**Identification of a crystal with a specified transverse speed of sound among crystals of four elements**

One of 13 crystals of four elements with a transverse speed of sound of 1.6 km/s, within a tolerance of 0.1 km/s, is sought. The candidates are calculated in turn with PBEsol, using VASP.

The mean atomic mass of each candidate is already known and is listed in the table below.

\begin{tabular}{lrr}
\hline
candidate & structure & mean atomic mass (u) \\
\hline
LaYAl2O6 & P-3m1 & 38 \\
Na2YS2F & Cmmm & 36 \\
LiGa2AgTe4 & I-4 & 96 \\
SiGe2SnO8 & Pm & 35 \\
Zn4Te2SeS & P-42m & 78 \\
Rb2KAlF6 & Fm-3m & 35 \\
Hf2NiPtSn2 & R3m & 141 \\
Al2Cu2S3O & Pm & 37 \\
Cd3TeSeS & P3m1 & 96 \\
AlIn3Sb2P2 & R3m & 85 \\
Ba2TaSnO6 & P4/mmm & 67 \\
Ga2InB2P5 & I-4m2 & 43 \\
CdSn2Te2Se & P3m1 & 114 \\
\hline
\end{tabular}

The choice is guided by a trend seen in earlier results for crystals of four elements: among them, a higher mean atomic mass mostly goes with a lower transverse speed of sound. The search begins with Na2YS2F, and its transverse speed of sound is found to be 3.1 km/s. To lower the result, a crystal with a higher mean atomic mass is required, and LiGa2AgTe4, with 96 u, is selected. It gives 1.7 km/s. This crystal is therefore the one that was sought, and the search ends.